Problem: which of the 14 crystals that contain carbon has an exciton binding energy of 2.4 eV, to within 0.1 eV? The exciton binding energy is calculated with HSE06+BSE in VASP, one candidate at a time. The crystal structures had previously been relaxed with HSE06+D3.

The candidates and their refractive indices at 589 nm with excitons, as found in earlier calculations, are given in the table.

```
candidate          refractive index at 589 nm, with excitons
H4CN2O (P2_1/c)                                         1.63
H4CSN2 (P2_1/c)                                         1.80
H4SeCN2 (P2_1/c)                                        1.85
H4SeCN2 (Pnma)                                          2.01
CdH6C2 (P2_1/c)                                         1.98
CO2 (Cmce)                                              1.50
TeH4CN2 (P2_1/c)                                        1.99
AgC2N3 (Cmcm)                                           2.03
AgCN (P6mm)                                             2.13
H4CN2O (P-42_1m)                                        1.66
PbH9C3Cl (P2_1/m)                                       1.86
CO2 (Pbcn)                                              1.49
HgH6C2 (P2_1/c)                                         1.92
H4C5 (P2_1/c)                                           1.97
```

Earlier results suggest that, for crystals that contain carbon, a higher refractive index at 589 nm with excitons usually comes with a smaller exciton binding energy, so we choose accordingly.

We begin with AgCN, which gives 0.7 eV. The value is too low. Moving to a lower refractive index at 589 nm with excitons, PbH9C3Cl (1.86) gives 1.1 eV. Too low. We therefore take H4CN2O (P-42_1m), whose refractive index at 589 nm with excitons is lower (1.66), and obtain 2.4 eV. That matches the target within the tolerance, and the search is complete after three runs.